# Choice of uniaxial strain along z for a required band gap in MoS2 (P6_3/mmc)

For MoS2 (P6_3/mmc), which uniaxial strain along z gives a band gap of 0.52 eV within 0.01 eV? Calculations with PBEsol in the unnamed code answer this. Runs are possible at -2.4, -1.8, -1.2, -0.6 and 0 % only.

We begin at −1.8 % and get 0.40 eV.
Below target. We try −1.2 % to learn which way to move. It gives 0.44 eV.
A straight line through the last two runs reaches the target at about 0.00 %. The nearest available setting is 0 %. It gives 0.52 eV.
The result is close enough to 0.52 eV. The search ends here, after three runs.